Among 11 crystals of space group Cmmm, we look for one with a formation energy within 0.100 eV/atom of -0.538 eV/atom. Calculations with WC in SIESTA 5.4.2 are run for one candidate at a time. For each candidate the volume per atom is already known from earlier calculations:

```
candidate  volume per atom (Å³)
TiVO4                     10.06
RuWO4                     10.81
NbMoSi4                   13.98
Au7Pd                     17.03
GaIn3                     24.18
NbVO4                     10.82
HfNb7N8                   10.79
Pd2Pt                     14.72
Al3Sn                     19.41
VRu2WO8                   10.38
CaCd2S3                   23.68
```

The choice is guided by earlier results for crystals of space group Cmmm, in which a larger volume per atom mostly comes with a higher formation energy.

The first candidate is Pd2Pt, with a formation energy of -0.023 eV/atom. Too high. A smaller volume per atom should help, so the next candidate is NbVO4, with a volume per atom of 10.82 Å³. It gives -2.643 eV/atom. From a straight line through the two latest results, we expect the target near a volume per atom of 13.95 Å³. The nearest remaining candidate is NbMoSi4, with 13.98 Å³, which gives -0.548 eV/atom. The result for NbMoSi4, -0.548 eV/atom, lies within the allowed range around -0.538 eV/atom. The search took three runs.